Which of 10 crystals of space group R3 has an elastic constant C12 of 171.5 GPa, within 5.0 GPa? To answer this, we calculated the elastic constant C12 of the candidates one at a time, with PBE in the unnamed plane-wave code.

The formation energy of each candidate is known from earlier calculations and is listed in the table below.

```
candidate	formation energy (eV/atom)
Ge3Sn3N8	0.28
ScAlGaBiO6	-2.29
Ge3Sn3As8	0.15
Hf2AlCuO6	-2.68
Ga7Sb3As4	-0.25
LaSc2GaO6	-3.03
LaScAlBiO6	-2.59
AlGaIn2S6	-0.64
Hf3Ge3N8	-0.60
Ge3Sn3P8	0.19
```

For crystals of space group R3, previous results indicate that the elastic constant C12 tends to be lower where the formation energy is higher, and the choice of the next candidate followed this trend. A first calculation, for Ge3Sn3As8, yielded an elastic constant C12 of 20.5 GPa. The result was too low. We therefore chose a candidate with a lower formation energy, Hf2AlCuO6 with -2.68 eV/atom, and obtained 173.5 GPa. With this result the sought crystal had been found, and no further candidates were examined.